The task is to find, among 13 crystals of space group C2 that contain phosphorus, a crystal whose effective electron mass is 0.335 mₑ within 0.020 mₑ. Each candidate is calculated in turn with PBEsol, using the unnamed plane-wave code.

Before the search, the band gap of each candidate is known from previous calculations, as listed below.

| candidate | band gap (eV) |
|---|---|
| GaPSe2S2 | 1.5 |
| AlPSe2S2 | 1.5 |
| AlGaP2Se8 | 0.9 |
| Cd2As3P | 0.4 |
| Mg2GeSnAs2P2 | 1.0 |
| Zn3Si2GeP6 | 0.5 |
| Cd2SiGeAs2P2 | 0.7 |
| Al2Ga4PN5 | 0.9 |
| Ga3InB2P6 | 0.9 |
| Mg2Si2AsP3 | 1.1 |
| Mg2Ge2As3P | 0.9 |
| Cd2Si2Sb3P | 0.4 |
| Zn2Sn2AsP3 | 0.5 |

Earlier results hold a useful trend for crystals of space group C2 that contain phosphorus. Their effective electron masses mostly rise with their band gaps, so a larger band gap points to a larger effective electron mass, and this guides the choice.

First comes AlPSe2S2, whose effective electron mass is 0.607 mₑ.

Above the target: the next choice is Mg2Si2AsP3, with a smaller band gap of 1.1 eV, giving 0.345 mₑ.

This crystal is the one sought, and the search ends.